## Searching crystals of four elements for one with the wanted minimum direct gap

Here is the search for a minimum direct gap of 3.23 eV, within 0.10 eV, among 14 crystals of four elements. The minimum direct gap was calculated for one candidate at a time, with LDA in SIESTA. From earlier calculations, the mean nearest-neighbour distance of each candidate is as follows:

| candidate | mean nearest-neighbour distance (Å) |
|---|---|
| KGaGeO4 (P6_3) | 1.920 |
| SiGe2SnO8 (Pmmm) | 1.861 |
| Al3Ga2InAs6 (Pm) | 2.450 |
| SrCaZr2O6 (P4/mmm) | 2.206 |
| ScAl2GaN4 (R3m) | 2.072 |
| Sr2ZrSnO6 (P4/mmm) | 2.193 |
| AlGe2SbSe5 (P3m1) | 2.694 |
| AlGa2BN4 (Pm) | 1.737 |
| BaHf2SnO6 (P4/mmm) | 2.210 |
| MgCdHgSe3 (P3m1) | 2.593 |
| GaInHgSe4 (Aem2) | 2.496 |
| MgZn2CdO4 (R3m) | 1.967 |
| WMoTe3S (Imm2) | 2.608 |
| ScAl2GaN4 (Cm) | 1.909 |

I chose candidates with one trend in mind: in earlier results for crystals of four elements, those with a larger mean nearest-neighbour distance tend to have a smaller minimum direct gap.

1. For WMoTe3S, the first candidate, the minimum direct gap came out as 0.48 eV.
2. The value falls short, which calls for a smaller mean nearest-neighbour distance. KGaGeO4, with 1.920 Å, gave 3.28 eV.

So this is the crystal in question, and the search ended after two runs.